## Setting the formation energy of V3Sb2 (R-3m) by varying the share of Sb replaced by Bi

Using LDA in SIESTA, we search for the share of Sb replaced by Bi at which the formation energy of V3Sb2 (R-3m) equals -0.04 eV/atom, give or take 0.02 eV/atom. Since calculations could be done at 0, 25, 50, 75 and 100 % only, the question must be answered among these values.

At 0 %, the starting point, the result is -0.15 eV/atom. Starting from the end of the range gave a value that was too low. That leaves settings on one side only. With 25 % the result is -0.05 eV/atom. That is close enough to -0.04 eV/atom, and the search stops after two runs.